Looking among 14 crystals that contain niobium for a band gap of 4.005 eV within 0.090 eV. Band gap is calculated for one candidate at a time, with PBEsol0 in VASP. Before these runs, each structure was relaxed with PBEsol.

Candidates and their known mean atomic mass:

| candidate | structure | mean atomic mass (u) |
|---|---|---|
| LiNb2AgO6 | R3 | 39.66 |
| Ta3NbSe10 | Cm | 101.82 |
| Sc2TaNbO8 | P2 | 40.98 |
| KLiNb2O6 | R3 | 32.78 |
| Sr2ScNbO6 | Amm2 | 40.91 |
| ScNbO4 | P2/c | 33.64 |
| NbBiO4 | Pmn2_1 | 60.98 |
| Ta3NbO10 | Cm | 56.84 |
| Ba2ScNbO6 | Fm-3m | 50.85 |
| Li2TaNbO6 | R3 | 38.37 |
| Sr2ScNbO6 | I4/mmm | 40.91 |
| NaLiNb2O6 | R3 | 31.17 |
| Li2TaNbO6 | R-3 | 38.37 |
| TaNbBi2O8 | Pm | 68.32 |

Earlier results for crystals that contain niobium show that those with a higher mean atomic mass mostly have a smaller band gap. This guides the choice.

Start with Li2TaNbO6 (R-3). Its band gap is 5.002 eV. The result is too high, so Ta3NbO10 follows, its mean atomic mass higher at 56.84 u. Result 3.982 eV. This crystal meets the target of 4.005 eV within tolerance. Search ends.